## Reaching a set strain normal to the plane in Al5Ir (R-3c) by varying the biaxial strain in the (0001) plane

I looked for the biaxial strain in the (0001) plane at which the strain normal to the plane of Al5Ir (R-3c) hits 0.887 % (tolerance 0.200 %), using PBEsol in VASP. Runs are only available at -1.6, -0.8, +0.8 and +1.6 %.

The first run, at +0.8 %, gives −0.889 %. So far the result is too low. Because a crystal that is stretched in a plane usually gets thinner across it, the setting moves to −1.6 %, which gives 1.667 %. A straight line through the last two runs reaches the target at about −0.87 %. The nearest available setting is −0.8 %, which gives 0.857 %. This is within the tolerance, and the search is done.